**Identifying, among crystals of space group P6_3/mcm, a crystal with a given volume per atom**

Among 9 crystals of space group P6_3/mcm, a crystal with a volume per atom of 19.197 Å³, within 0.900 Å³, was sought by calculating the volume per atom of one candidate after another with PBEsol in VASP 6.6.1. Each candidate's mean atomic mass, which is known in advance, appears in the following table.

| candidate | mean atomic mass (u) |
|---|---|
| Ca5Bi3 | 103.42 |
| Ti3V2Si3 | 41.22 |
| Sr5Bi3 | 133.13 |
| Ba5Bi3 | 164.20 |
| Sc5Ge3 | 55.33 |
| Zr5As4 | 83.98 |
| Nb5C6 | 48.78 |
| Zr5AuSn3 | 112.14 |
| Zr5SiSn3 | 93.37 |

The choice was guided by earlier results for crystals of space group P6_3/mcm, in which a higher mean atomic mass usually accompanied a larger volume per atom. A calculation for Ca5Bi3, the first candidate, yields 31.495 Å³. Too high a value calls for a lower mean atomic mass, so Sc5Ge3, with 55.33 u, follows and gives 19.567 Å³. Its result meets the target of 19.197 Å³ within the tolerance, which identifies it as the crystal sought.